We want the share of Se replaced by Te at which GaIn3Se4 (single layer) has a formation energy of -0.62 eV/atom, to within 0.01 eV/atom, and we find it with r2SCAN calculations in GPAW. Results can be obtained for 0, 25, 50, 75 and 100 % and nothing in between.

At 0 %, the first calculation comes out at -0.66 eV/atom. The opening run sat at one end of the range of settings, and its value was too low. With only one direction left to explore, we move to 50 %, which produces -0.54 eV/atom.

On a straight line through the last two points, the target sits at about 17 %. The closest setting available is 25 %, with a result of -0.60 eV/atom. The target of -0.62 eV/atom turns out to lie in a gap between two neighbouring settings, 0 % and 25 %. Neither result is within the tolerance, so no setting qualifies. The closer one is 25 %, with -0.60 eV/atom, and a straight-line estimate between them places the target at about 17 %.

The table below lists every run described above, in the order in which they were made.

| share replaced (%) | formation energy (eV/atom) |
|---|---|
| 0 | -0.66 |
| 50 | -0.54 |
| 25 | -0.60 |